**Screening crystals that contain magnesium for a chosen effective electron mass**

We have 12 crystals that contain magnesium, and we want the one whose effective electron mass comes to 0.39 mₑ, give or take 0.01 mₑ. Each candidate gets its own PBEsol calculation in FLEUR MaX-R8.1. Before any of this, the structures had already been relaxed with PBE.

The table below lists the band gap for each candidate, taken from earlier calculations.

| candidate | band gap (eV) |
|---|---|
| Mg2Zn3O5 (R3m) | 1.240 |
| MgHfO3 (I4/mcm) | 1.966 |
| MgH2 (Pbcn) | 3.401 |
| Mg4ZrN4 (P-43m) | 2.373 |
| Mg2ZnO3 (P-3m1) | 2.835 |
| MgHgS2 (P3m1) | 0.658 |
| SrMg2Bi2 (P-3m1) | 0.364 |
| MgSiO3 (R3c) | 5.023 |
| MgTe (wurtzite) | 2.256 |
| MgPbSeS (R3m) | 0.741 |
| MgZnIn4O8 (F-43m) | 1.387 |
| SrMgZnN2 (P2/c) | 1.003 |

Among crystals that contain magnesium, earlier results show that a larger band gap mostly comes with a larger effective electron mass. This guides which candidate we try next.

The first candidate is MgHgS2, which gives 0.11 mₑ.

With the value below the target, MgH2 is tried next for its larger band gap of 3.401 eV. The result is 0.51 mₑ.

If we draw a straight line through the last two points, the target sits near a band gap of 2.578 eV. The nearest remaining candidate is Mg4ZrN4, at 2.373 eV, which gives 0.39 mₑ.

That settles it: this is the crystal we were looking for, found after three runs.